Using PBE+D3(BJ) in the unnamed code, we seek the biaxial strain in the (0001) plane for which the volume per atom of VBiSe4 (P-6m2) comes to 23.23 Å³, allowing a tolerance of 0.02 Å³. Because the runs could be performed only at 0, +0.5, +1 and +1.5 %, the search for the wanted value is restricted to these settings.

The search opens with a run at 0 %, which gives 22.98 Å³.

The value so far was too low. Because stretching a crystal usually gives it more volume, the next run used +0.5 %, which gave 23.12 Å³.

The straight line through the two latest points crosses the target at about +0.89 %, and the nearest available setting, +1 %, yields 23.23 Å³.

The result falls within the tolerance, which ends the search after three runs.